Choosing among crystals of three elements by their linear thermal expansion coefficients at 300 K

Among 11 crystals of three elements, we look for one with a linear thermal expansion coefficient at 300 K within 1 ×10⁻⁶/K of 41 ×10⁻⁶/K. Calculations with PET-OMAD-S in UPET 0.3.1 are run for one candidate at a time. The Debye temperature of the candidates, from earlier calculations, is as follows.

| candidate | structure | elastic Debye temperature (K) |
|---|---|---|
| ScInN2 | R3m | 399.2 |
| SrCd2Si2 | I4/mmm | 261.8 |
| AlBAs2 | R3m | 427.5 |
| Na4IBr3 | Pm-3m | 197.8 |
| Ba2HfO4 | I4/mmm | 369.1 |
| Sc3AlIr4 | Im-3m | 346.2 |
| CaWO4 | I4_1/amd | 306.2 |
| Al3InP4 | P-43m | 416.9 |
| RbK3Br4 | Pm-3m | 159.8 |
| CaMg3O4 | Pm-3m | 832.8 |
| Be4Se3S | P-43m | 484.6 |

In crystals of three elements, as earlier results show, the linear thermal expansion coefficient at 300 K is mostly smaller where the Debye temperature is higher. This points to which candidate to take.

1. Our first choice is Sc3AlIr4, and its linear thermal expansion coefficient at 300 K is 8 ×10⁻⁶/K.
2. To bring the value up, we pick a crystal whose Debye temperature is lower: RbK3Br4, at 159.8 K. The result is 41 ×10⁻⁶/K.

With 41 ×10⁻⁶/K, RbK3Br4 meets the target. In all, two runs were needed.